### A target minimum direct gap among crystals of space group R3m

The question is which of 12 crystals of space group R3m has a minimum direct gap of 1.495 eV, to within 0.100 eV. Candidates are calculated one after the other with PBE in FLEUR MaX-R8.1. The crystal structures were relaxed beforehand with PBEsol. The table below lists the candidates together with their mean atomic mass, which is already known.

| candidate | mean atomic mass (u) |
|---|---|
| AlBiO3 | 56.79 |
| PbTiO3 | 60.61 |
| ZnHgS2 | 82.52 |
| Cd2TeSe | 107.85 |
| ZnCdTe2 | 108.25 |
| GaInP2 | 61.62 |
| NaSbSeO | 59.93 |
| KNbO3 | 36.00 |
| Y2ScInN4 | 49.20 |
| NaAsTeSe | 76.12 |
| NaSbTeSe | 87.83 |
| LiSbTeO | 68.07 |

Earlier work on crystals of space group R3m links the mean atomic mass to the minimum direct gap inversely. Where the mean atomic mass is higher, the minimum direct gap mostly falls. This guides the selection.

For the first candidate, NaSbTeSe, the minimum direct gap is 1.254 eV.

The result is below the target. Moving to a lower mean atomic mass leads to ZnHgS2, whose mean atomic mass is 82.52 u. The calculation gives 0.463 eV.

For ZnHgS2, the value moved the wrong way. The mean atomic mass alone does not determine the result. Further candidates are examined. Since the result is too low, a candidate with a lower mean atomic mass is chosen. AlBiO3 has a mean atomic mass of 56.79 u and gives 2.962 eV.

The last two results define a straight line that meets the target at a mean atomic mass near 71.89 u. The candidate LiSbTeO, with 68.07 u, comes closest. The calculation gives 1.497 eV.

This is the crystal that was looked for. No further candidate needs to be examined.